This problem asks for the pressure that brings the mean nearest-neighbour distance of Ni3PdGe4 (Pm) to 2.351 Å, within 0.003 Å. Each run is a PBE calculation in SIESTA. Runs are possible at 0, 5, 10 and 15 GPa, and at no intermediate or other setting.

At 5 GPa, the first calculation yields 2.390 Å. The current value is too high. It is known that pressure usually brings the atoms closer together, so the search continues with 10 GPa, which yields 2.369 Å. A straight line through the last two runs reaches the target at about 14.3 GPa. The nearest available setting is 15 GPa, which gives 2.352 Å. This lies within the tolerance of the target value, and no further runs are needed.

All of the runs discussed above appear in the following table, in chronological order.

```
pressure (GPa)  mean nearest-neighbour distance (Å)
5                                             2.390
10                                            2.369
15                                            2.352
```